**Screening sheets that contain bismuth by ionisation energy**

Among 11 sheets that contain bismuth, we look for an ionisation energy of 6.7 eV, within 0.1 eV. Calculations with PBE in Quantum ESPRESSO test the candidates one after another.

From earlier calculations, we already have the band gap for each candidate:

```
candidate     band gap (eV)
Bi4TeS5               1.036
BiCl3                 3.361
GeBiSbSe4             0.801
Bi6Te6Se2S            0.894
Bi4Sb2Te3Se6          0.883
MnBiSbTe4             0.569
Bi2Te3                0.949
BiI3                  2.582
BiSb5Te3Se6           0.793
Bi6Te6SeS2            0.920
BiBr3                 2.983
```

For sheets that contain bismuth, earlier results help. When the band gap is larger, the ionisation energy is mostly higher as well. The choice follows this trend.

For Bi4TeS5, the first candidate, the calculation gives 6.3 eV.

This falls short. A larger band gap should help, so BiBr3 is tried. Its band gap is 2.983 eV, its result 7.3 eV.

Above target, so the search turns to a smaller band gap. BiI3 has 2.582 eV and gives 6.6 eV.

Close enough. This is the crystal with a result near 6.7 eV, and no more candidates are needed.